## Looking among crystals that contain indium for one with a given band gap

Here 14 crystals that contain indium are screened for a band gap of 1.7 eV, with a tolerance of 0.1 eV, by calculating one candidate after the other with WC in ABINIT 10.8.3. The geometries used here come from an earlier relaxation with r2SCAN. For all candidates the mean atomic mass is known in advance, as shown in the following table.

```
candidate  structure  mean atomic mass (u)
AlInCdTe4        I-4                 109.2
InCuSe2        P-4m2                  84.1
VIn2PO8         Amm2                  36.6
InN         wurtzite                  64.4
VInO4           P2/c                  38.3
YInAu2       Heusler                 149.4
CuInS2         P-4m2                  60.6
Rb2KInF6       Fm-3m                  43.9
AlInS3           R3c                  47.6
Al2InP3         P3m1                  43.6
In3AsPN         Imm2                  77.4
Al2InAsP2       Imm2                  50.9
V2GaInO8          P2                  34.5
Al2InSbP2       Imm2                  58.7
```

The choice of candidates is guided by earlier results for crystals that contain indium, in which a higher mean atomic mass has mostly gone together with a smaller band gap. First up is InN, with a result of 0.0 eV. That is too low, so the next candidate should have a mean atomic mass that is lower: V2GaInO8, with 34.5 u. It gives 1.6 eV. This crystal fits the requirement, so no further candidates need to be checked.